# Search for the strain along [111] under uniaxial stress that gives LiMgSn (half-Heusler) the wanted Fermi velocity

Using VASP 6.6.1 with PBEsol, a series of runs for LiMgSn (half-Heusler) was made to locate the strain along [111] under uniaxial stress that gives a Fermi velocity of 8.171 ×10⁵ m/s to within 0.010 ×10⁵ m/s. Runs are restricted to 0, +1, +2 and +3 %.

The first run, at 0 %, gives 8.384 ×10⁵ m/s. The first run was made at one end of the available range, and its result was too high. Only settings on one side of it therefore remain, and the next run uses +1 %, which gives 8.310 ×10⁵ m/s. From a straight line through the two most recent results, the target should be met at roughly +2.9 %. At +3 %, the nearest available setting, the result is 8.167 ×10⁵ m/s. That is close enough to 8.171 ×10⁵ m/s, and the search concludes after three runs.